The aim is to identify the strain along [0001] under uniaxial stress for which GaInSeS (P-6m2) exhibits a volume per atom of 25.40 Å³ within 0.03 Å³. The calculations employ SevenNet-0+D3(BJ) as implemented in SevenNet. In the present work, only the settings -3, -2, -1 and 0 % were accessible to calculation.

The search starts at 0 % and returns 25.75 Å³. The value obtained so far is too high. Since stretching a crystal usually gives it more volume, the next run used −1 %, which gave 25.56 Å³.

The straight line through the preceding two runs meets the target at roughly −1.8 %. At the nearest available setting, −2 %, the result is 25.38 Å³. This falls within the tolerance, and the search is accordingly concluded.